### Search over strain along [010] under uniaxial stress for a target uniaxial stress in Li3VO4 (Pmn2_1)

Using SevenNet 0.13.0 with SevenNet-0, we look for the strain along [010] under uniaxial stress at which the uniaxial stress of Li3VO4 (Pmn2_1) comes to -0.6 GPa, to within 0.1 GPa. Runs are possible only at -1.6, -0.8, +0.8 and +1.6 %.

The search begins at -1.6 %, with a result of -1.1 GPa. Next is +0.8 %, chosen because more stretching needs more tensile stress and the value so far is too low. It gives 0.6 GPa. By a linear estimate, the target lies at about -0.89 %. Running at the nearest setting, -0.8 %, yields -0.6 GPa. The target of -0.6 GPa is met within the tolerance, and the search is complete after three runs.